This search looked for a crystal among 8 crystals of four elements whose band gap came to 3.134 eV within 0.080 eV, calculating each candidate in turn with CAM-B3LYP in VASP 6.6.1. The mean nearest-neighbour distance of each candidate was known from earlier calculations and is listed in the table below.

| candidate | mean nearest-neighbour distance (Å) |
|---|---|
| Al2GaAg3S6 (P31m) | 2.42 |
| MgZrAlIr (F-43m) | 2.77 |
| Zn2AlAgS4 (I-42m) | 2.32 |
| Al2CuAuSe4 (I-4) | 2.44 |
| MgZrInIr (F-43m) | 2.85 |
| MgZrTlIr (F-43m) | 2.87 |
| AlCd2AgS4 (I-42m) | 2.38 |
| ZnCu2GeSe4 (I-42m) | 2.41 |

In earlier results for crystals of four elements, those with a larger mean nearest-neighbour distance had mostly shown a smaller band gap. The candidates were selected on this basis.

The first candidate was Al2GaAg3S6, with a band gap of 5.156 eV. The result exceeded the target, and MgZrTlIr, whose mean nearest-neighbour distance was 2.87 Å, was chosen for its larger mean nearest-neighbour distance. It gave 3.156 eV. This crystal met the tolerance, and the search stopped after two runs.